Calculations with HSE06+D3 (VASP 6.6.1) were used to establish which strain along [11-20] under uniaxial stress brings the density of Sb2TeSe2 (R-3m) to 6.09 g/cm³, with a tolerance of 0.01 g/cm³. Only the settings -2, -1, 0, +1 and +2 % were accessible in the calculations.

The first run, at 0 %, gives 6.13 g/cm³.

Because stretching a crystal usually lowers its density, a result that is too high points to +1 % as the next setting. That run gives 6.11 g/cm³.

A straight line through the last two runs reaches the target at about +2.0 %. The nearest available setting is +2 %, which gives 6.09 g/cm³.

With this value inside the tolerance, the search is complete.